The question is at which strain along [010] under uniaxial stress the uniaxial stress of MgZn2CdO4 (Cm) reaches 1.621 GPa. A tolerance of 0.300 GPa is allowed. Calculations with PET-OMat-S in UPET answer it. The search is limited to the settings -3, -1.5, +1.5 and +3 %.

The first run is at +3 %. It gives 2.725 GPa. The value so far is too high. We know that more stretching needs more tensile stress. The next setting is therefore −1.5 %. It gives −1.591 GPa. The linear estimate from the last two runs is about +1.8 %. We run the nearest setting, +1.5 %. The result is 1.421 GPa. This is close enough. The search is complete after three runs.

Each run described above appears once in the next table. The rows follow the order of the calculations.

```
strain (%)  uniaxial stress (GPa)
3                           2.725
−1.5                       −1.591
1.5                         1.421
```